This entry documents a search for the biaxial strain in the (0001) plane at which Al2NiAg (R3m) attains a strain normal to the plane of 1.996 % (tolerance 0.200 %), using PBE in VASP 6.6.1. Results exist for the settings -3, -1.5, +1.5 and +3 % only. Intermediate settings were not computed.

The search begins at -1.5 %, where the result is 0.999 %. As a crystal that is stretched in a plane usually gets thinner across it, and the value obtained so far was too low, the search continued with -3 %. The result was 2.093 %.

The result is close enough to 1.996 %, so no further runs are needed. The search took two runs. By interpolation between runs, the setting for exactly 1.996 % is about -2.87 %.